Choosing a crystal with a set effective hole mass from a group of crystals of space group I-4

The task was to find which of 12 crystals of space group I-4 had an effective hole mass of 0.43 mₑ, within 0.08 mₑ. The effective hole mass was calculated with r2SCAN in the unnamed plane-wave code for one candidate at a time. For each candidate, the minimum direct gap was known from earlier calculations. The values were as follows.

| candidate | minimum direct gap (eV) |
|---|---|
| Ba2SiGeN4 | 3.03 |
| Ga2CdO4 | 2.35 |
| YV2AlO8 | 2.46 |
| Sc2TaNbO8 | 4.19 |
| YV2GaO8 | 2.28 |
| YV2InO8 | 2.51 |
| LiAgB2Te4 | 1.71 |
| GaCuSiSe4 | 1.88 |
| Sc2TaVO8 | 2.88 |
| AlGaAg2Se4 | 1.30 |
| MgGaInTe4 | 1.81 |
| NaGa2AgTe4 | 1.19 |

Since earlier results for crystals of space group I-4 mostly paired a larger minimum direct gap with a larger effective hole mass, this was used to decide which candidate to try.

The first candidate was Sc2TaVO8, with a calculated effective hole mass of 2.25 mₑ. This was too high, so a crystal with a smaller minimum direct gap was chosen next: NaGa2AgTe4, whose minimum direct gap was 1.19 eV. It gave 0.30 mₑ. A linear estimate based on the last two results gave a minimum direct gap of about 1.30 eV. The closest remaining candidate, AlGaAg2Se4 at 1.30 eV, gave 0.38 mₑ. Since this was close enough to 0.43 mₑ, this crystal was the one looked for and the search ended after three runs.